Finding the thickness of a film with (110) faces that gives CdTe (zinc blende) a target electron affinity

I searched for the thickness of a film with (110) faces that gives CdTe (zinc blende) an electron affinity of 3.647 eV, accepting a deviation of 0.030 eV. All runs used RPBE with VASP 6.6.1. Before these calculations, the structures were relaxed with a different method, PBE. Please keep in mind that only 4.7, 7, 9.3 and 11.7 Å can be computed. Intermediate settings are not accessible.

At 9.3 Å, the calculation gives 3.758 eV. Too high, but with only one run the direction is unknown. A run at 11.7 Å gave 3.848 eV.

Reversing the direction, the calculation at 4.7 Å yielded 3.317 eV. The target lies between the results at 4.7 Å and 9.3 Å, so the next run was at 7 Å, between the two. It gave 3.652 eV. The search ends here, with 3.652 eV at 7 Å, after four runs.